# Adjusting the pressure to obtain a chosen minimum direct gap for H4C8N (P-1)

Using the unnamed code with rVV10, runs at several settings were made to find the pressure at which the minimum direct gap of H4C8N (P-1) is 1.202 eV, within 0.020 eV. Only the settings 0, 1, 2, 3 and 4 GPa were available for the runs.

Starting at 0 GPa, the calculation returns 1.439 eV. Run one used an end setting and came out too high. That leaves settings on one side only. Next is 2 GPa, which gives 1.253 eV.

A straight line through the last two runs reaches the target at about 2.5 GPa, so the next run was made at the nearest available setting, 3 GPa, which gives 1.190 eV. Since this result lies within the tolerance, the search was complete after three runs.

For reference, every run from this search is collected in the following table, in the order they were made.

| pressure (GPa) | minimum direct gap (eV) |
|---|---|
| 0 | 1.439 |
| 2 | 1.253 |
| 3 | 1.190 |